**Pressure as a control on the lattice parameter a of Na4Br3Cl (Pm-3m)**

Using rev-vdW-DF2 in VASP, we look for the pressure that brings the lattice parameter a of Na4Br3Cl (Pm-3m) to 5.754 Å, allowing a tolerance of 0.007 Å. It should be kept in mind that the calculations were restricted to 0, 0.5, 1, 1.5 and 2 GPa.

Starting at 0 GPa, the result is 5.861 Å. The current value is too high, and the physics offers a clear guide here: pressure usually shortens the lattice parameters. Following this, the search turns to 0.5 GPa, where the value is 5.820 Å. The last two runs, joined by a straight line, point to roughly 1.30 GPa. At 1.5 GPa, the closest setting available, the value is 5.750 Å. The value falls within the tolerance, and the search stops here, having used three runs.